# In2SbP (R-3m): Fermi velocity as controlled by biaxial strain in the (0001) plane

The aim is to find the biaxial strain in the (0001) plane at which In2SbP (R-3m) has a Fermi velocity of 8.054 ×10⁵ m/s (tolerance 0.030 ×10⁵ m/s). Calculations were run with PBEsol in PySCF 2.15.1. The available settings are limited to 0, +1, +2 and +3 %.

Starting at 0 %, the value obtained is 8.332 ×10⁵ m/s. The first run used a setting at one end of the available range, and its value was too high. Only settings on one side therefore remain, and the next is +1 %, which gives 8.109 ×10⁵ m/s.

That moved towards the target without reaching it. Going further, to +3 %, yields 7.966 ×10⁵ m/s. The last two runs, joined by a straight line, point to about +1.8 %. Taking the nearest available setting, +2 %, gives 7.983 ×10⁵ m/s. Neither +1 % nor +2 % gives a result within the tolerance, although 8.054 ×10⁵ m/s lies between them. Of the two, +1 % is nearer, with 8.109 ×10⁵ m/s. A linear estimate between the two results puts the target at about +1.4 %.